The pressure at which the minimum direct gap of SrO (rock salt) reaches 3.152 eV within 0.010 eV is sought. It is determined by PBEsol calculations with SIESTA 5.4.2. Only 0, 3, 6, 9 and 12 GPa are supported as settings for new runs.

The first run, at 0 GPa, gives 3.258 eV. With the end of the range already tried and found too high, the remaining settings all lay on one side. Of these, 3 GPa was chosen next. It gave 3.205 eV. The linear estimate based on the last two runs is 6.0 GPa. Taking the nearest available setting, 6 GPa, yields 3.153 eV. The target of 3.152 eV is thus met within the tolerance, and the search is concluded after three runs.